Which of 10 crystals that contain gallium has a transverse speed of sound of 2.6 km/s, within 0.1 km/s? The transverse speed of sound is calculated with PBEsol in VASP, one candidate at a time.

Known beforehand for all candidates is the mean atomic mass, given here:

| candidate | structure | mean atomic mass (u) |
|---|---|---|
| GaCuHg2Te4 | I-4 | 131 |
| AlGa2P2N | Imm2 | 40 |
| Ga2InN3 | Imm2 | 49 |
| Hf2GaC | R-3m | 110 |
| GaInCu2O4 | P-3m1 | 47 |
| Sc3GaPb | Pm-3m | 82 |
| GaAl3As4 | P-43m | 56 |
| Al3Ga2As3P2 | R3m | 51 |
| GaRh | CsCl type | 86 |
| Mg3GaP | Pm-3m | 35 |

The search is guided by earlier results for crystals that contain gallium, in which a higher mean atomic mass mostly came with a lower transverse speed of sound.

First, Mg3GaP is calculated. Result: 2.8 km/s. This is too high, so the next candidate has a higher mean atomic mass: GaInCu2O4, with 47 u. It gives 2.6 km/s. The target is met by GaInCu2O4, at 2.6 km/s, after two runs.